To locate the share of Se replaced by S giving a density of 5.2 g/cm³ (within 0.1 g/cm³) for InCuSe2 (I-42d), a series of PBE0-1/3 calculations was run in the unnamed plane-wave code. The grid of settings comprised 0, 25, 50, 75 and 100 % only.

At 25 %, the initial calculation yielded 5.4 g/cm³.

Since the value was above the target and one run gave no indication of direction, a second calculation was performed at 50 %, yielding 5.2 g/cm³.

The value was within the tolerance, and the search was complete after two runs.